We are looking for a formation energy of -1.088 eV/atom, within 0.050 eV/atom, among 11 crystals of space group Cm. The formation energy is calculated for one crystal at a time, with PBE in CP2K. Here is the volume per atom of each candidate, taken from earlier calculations.

```
candidate    volume per atom (Å³)
Al2Ga2AsP3                 21.626
Y2GaN3                     15.907
AlB2N3                      8.802
Ga3In2SbAs4                27.512
Si5Ge6Sn                   23.302
AlIn2Sb2As                 32.162
Ge2BiSbSe5                 28.738
Si3Pb5C2                   24.411
Al5CoIr                    14.338
TaInBiSbO8                 14.178
Ga5In2As7                  25.536
```

This trend holds for crystals of space group Cm in earlier results: a larger volume per atom mostly comes with a higher formation energy. It helps us decide which candidate to try.

We start with Si5Ge6Sn, which gives 0.054 eV/atom. Since the result exceeds the target, the next candidate has a smaller volume per atom. This is TaInBiSbO8 (14.178 Å³), which gives -1.672 eV/atom. A linear estimate from the last two results suggests a volume per atom of roughly 17.265 Å³. We take Y2GaN3, whose volume per atom of 15.907 Å³ is nearest, and get -1.117 eV/atom. So this crystal is the one we were looking for.